The question here is which share of Cd replaced by Mg brings the lattice parameter c of ZnCdO2 (P3m1) to 5.33 Å, within 0.03 Å. We answer it with PBEsol calculations in the unnamed code. The possible settings are 0, 33.3, 66.7 and 100 %. Runs at other values are not an option.

We start at 66.7 % and get 5.24 Å. That lies below the target. To see which way to go, a second run is made at 0 %, and it gives 5.61 Å. Since the runs at 0 % and 66.7 % bracket the target, we try 33.3 %, which lies between them, and get 5.40 Å. The search ends without a match. Settings 33.3 % and 66.7 % sit next to each other and bracket the target of 5.33 Å, but both results miss it by more than the tolerance. Of the two, 33.3 % comes closer, with 5.40 Å. Drawing a straight line between them puts the target at roughly 48 %.